# Which biaxial strain in the (001) plane gives the wanted minimum direct gap for La2MgO4 (I4/mmm)

For La2MgO4 (I4/mmm), I need the biaxial strain in the (001) plane that brings the minimum direct gap to 3.107 eV, within 0.008 eV. The runs use r2SCAN in VASP. I have no settings other than -0.8, 0, +0.8 and +1.6 % to work with.

First run, at 0 %: 3.001 eV. The result is too low. With only one point I do not know which way to move, so I run -0.8 %: 2.944 eV. From a straight line through the last two runs: about +1.49 %. Next run at +1.6 %, the closest I can use. Result: 3.108 eV. That is within the tolerance, so I stop here.